Search over biaxial strain in the (001) plane for a prescribed minimum direct gap of Ca2SeSO6 (Pmn2_1)

Target: minimum direct gap of Ca2SeSO6 (Pmn2_1) equal to 4.112 eV, tolerance 0.006 eV. Variable: biaxial strain in the (001) plane. Method: PBE. Program: SIESTA. Runs are available only at the following settings: 0, +1.2, +2.4 and +3.6 %.

At 0 %, the calculated value is 4.136 eV. The initial run, at the outermost available setting, gave a value that is too high. One side of the range is left. +2.4 % is tried next and yields 4.063 eV.

The last two results, joined by a straight line, put the target near +0.8 %. The run is made at +1.2 %, the closest available setting, and gives 4.110 eV. The tolerance is met. No further runs are made.

The following table lists the runs above in the order in which they were made.

| strain (%) | minimum direct gap (eV) |
|---|---|
| 0 | 4.136 |
| 2.4 | 4.063 |
| 1.2 | 4.110 |